Adjusting strain along [010] under uniaxial stress to set the mean nearest-neighbour distance of HfTi7Si8 (Cm)

Objective: find the strain along [010] under uniaxial stress at which the mean nearest-neighbour distance of HfTi7Si8 (Cm) reaches 2.4666 Å within 0.0008 Å. Each run is an r2SCAN calculation in VASP 6.6.1. Runs are available only at the following settings: -2.4, -1.6, -0.8 and 0 %.

The first run is made at 0 % and gives 2.4832 Å. As stretching a crystal usually moves its atoms apart, a value that is too high indicates on which side to continue. The next run uses −0.8 % and yields 2.4776 Å. From a linear estimate the target lies at about −2.37 %. At −2.4 %, the nearest available setting, the value is 2.4667 Å. This meets the target within the tolerance, which concludes the search.